We search 12 crystals that contain silicon for a minimum direct gap of 5.155 eV within 0.200 eV, running HSEsol in VASP on one candidate after another. A prior HSE06 relaxation fixes the structures used here. Each candidate's mean atomic mass is already known and appears below.

```
candidate,structure,mean atomic mass (u)
Si3GeC2,Cmc2_1,30.15
Cu2SiS3,Cmc2_1,41.89
CdCuAgSiTe4,I-4,102.79
FeSi,P2_13,41.97
SiN2,Pa-3,18.70
SiGeO4,I-4,27.45
ZnSiAs2,I-42d,60.83
GeSiO3,cubic perovskite,29.74
GaSiO3,P-31m,29.16
SiO2,P4_12_12,20.03
SiO2,rutile,20.03
ZnSiN2,Pna2_1,30.37
```

Earlier results for crystals that contain silicon show that a higher mean atomic mass mostly goes with a smaller minimum direct gap. This guides the choice of the next candidate.

The first candidate is SiGeO4, with a minimum direct gap of 6.786 eV. Above target. Next comes FeSi, with a higher mean atomic mass (41.97 u), and the result is 1.450 eV. A linear estimate places the target at about 31.89 u in mean atomic mass, so we run ZnSiN2, whose mean atomic mass of 30.37 u is nearest. The result is 5.120 eV. That value meets the target, which identifies this crystal and ends the search.